To find the biaxial strain in the (001) plane at which the volume per atom of TaNbRu2 (P4/mmm) is 15.712 Å³, within 0.009 Å³, I ran a series of calculations with PET-OMAD-S in UPET. I should add that I can only run the calculations at 0, +0.75, +1.5 and +2.25 % and at nothing in between.

To begin with I tried 0 %, which gave 15.557 Å³. The value so far was too low, and since stretching a crystal usually gives it more volume, the next setting had to lie on the side that corrects this. I chose +0.75 %, which gave 15.649 Å³. Drawing a straight line through the last two results puts the target at roughly +1.26 %. The closest setting I could use was +1.5 %, and there the result was 15.717 Å³. Since this lies within the tolerance, the search was complete after three runs.